I want to find the share of Zn replaced by Mg at which BaZnBO3F (P-6) has a band gap of 4.03 eV, to within 0.03 eV. The runs use rSCAN in Quantum ESPRESSO 7.5. The structures used here come from earlier relaxations with PBE. For reference, the settings that can be run are 0, 33.3, 66.7 and 100 %. Values in between cannot be computed directly.

The run at 66.7 % comes out at 4.39 eV. The value is too high, but one point does not show the direction. I try 33.3 % next, which gives 4.20 eV. Linearly, the last two runs point to about 3 %. The run at 0 %, as close as the settings allow, gives 4.05 eV. The target of 4.03 eV is now met within the tolerance, so the search ends after three runs.